A shear modulus of 27.75 GPa, within 3.00 GPa, was sought among 11 crystals of space group P6/mmm by calculating one candidate at a time with PET-OMat-S in UPET 0.3.1. For each candidate, the formation energy is known from previous calculations and is shown in the table below.

```
candidate  formation energy (eV/atom)
LaRu3Pb2                        0.223
LaRh5                          −0.305
SrZrNi10                       −0.130
ThPt5                          −0.828
LaNi2Si3                       −0.603
YZn3C2                          0.627
YRu3Sn2                        −0.109
CoSn                           −0.092
RbLi4La                         0.216
ZrCo6Si6                       −0.598
Ni6MoSi6                       −0.450
```

The selection was guided by earlier results for crystals of space group P6/mmm, in which a higher formation energy is mostly accompanied by a lower shear modulus. For ThPt5, the first candidate, the calculation gave 75.33 GPa. As the value exceeded the target, SrZrNi10, whose formation energy is higher at −0.130 eV/atom, was calculated next and gave 67.56 GPa. A crystal with a higher formation energy was needed after this high value, and LaRu3Pb2, at 0.223 eV/atom, was calculated, giving 48.29 GPa. Drawing a straight line through the last two results gives a formation energy of about 0.599 eV/atom. Calculation of YZn3C2, the nearest remaining candidate at 0.627 eV/atom, yielded 29.69 GPa. The result matches the target of 27.75 GPa, and the search among the crystals was ended.